The question is which of 13 films with (110) faces has an ionisation energy of 6.060 eV, within 0.100 eV. I calculated the ionisation energy for one candidate at a time, with PBE in VASP. From earlier calculations we have the mean nearest-neighbour distance for each candidate:

```
candidate     crystal structure                    film  mean nearest-neighbour distance (Å)
TiSnSe4(110)               Imma                   5.3 Å                               2.5120
CdS(110)            zinc blende                   4.2 Å                               2.4814
InP(110)            zinc blende                  10.4 Å                               2.5597
GaSb(110)           zinc blende                   6.6 Å                               2.6867
AlCuTe2(110)              I-42d                   8.6 Å                               2.5725
InSb(110)                     –  9 Å, Sb at the surface                               2.8573
ZnSiP2(110)               I-42d                  17.2 Å                               2.2774
ZnS(110)            zinc blende                   3.9 Å                               2.2655
Ta2O5(110)                 Cmmm                  11.1 Å                               1.9140
ZnTe(110)           zinc blende                  13.1 Å                               2.6398
YScN2(110)                    –  10 Å, Y at the surface                               2.2511
Li3Sb(110)                Fm-3m                   9.3 Å                               2.7178
SiGeO4(110)              I4_1md                   8.7 Å                               1.7783
```

I went by a trend seen in earlier results for films with (110) faces. Those with a larger mean nearest-neighbour distance mostly have a lower ionisation energy.

1. I started with TiSnSe4(110), which gives 5.620 eV.
2. That is too low. So the next candidate has a smaller mean nearest-neighbour distance: CdS(110), at 2.4814 Å. It gives 6.012 eV.

So this is the crystal that meets 6.060 eV.